## Search over strain along [110] under uniaxial stress for a given uniaxial stress in Ba2SnPbO6 (P4/mmm)

PBEsol calculations in SIESTA are used to find at which strain along [110] under uniaxial stress the uniaxial stress of Ba2SnPbO6 (P4/mmm) equals -1.25 GPa, within 0.20 GPa. Calculations can be carried out only at the following settings: -1, -0.5, +0.5 and +1 %.

The search starts at +1 %, which gives 2.20 GPa.

Physically, more stretching needs more tensile stress. The value so far being too high, the next run uses -0.5 % and produces -1.17 GPa.

That result lies within the tolerance, so the search stops here after two runs.